Aim: find the biaxial strain in the (10-10) plane at which CdSe (wurtzite) has a maximum zone-centre phonon frequency without LO shift of 266 cm⁻¹, within 1 cm⁻¹, using Stillinger-Weber in LAMMPS. Runs are possible only at -2, -1, 0, +1 and +2 %.

The first run, at 0 %, gives 260 cm⁻¹. That is too low, and one run does not show which way to go, so a second run follows at +1 %: 257 cm⁻¹.

From the last two runs, a straight line points to about -2.0 %. Running at the nearest setting, -2 %, gives 266 cm⁻¹. This is within tolerance of the target, so the search ends.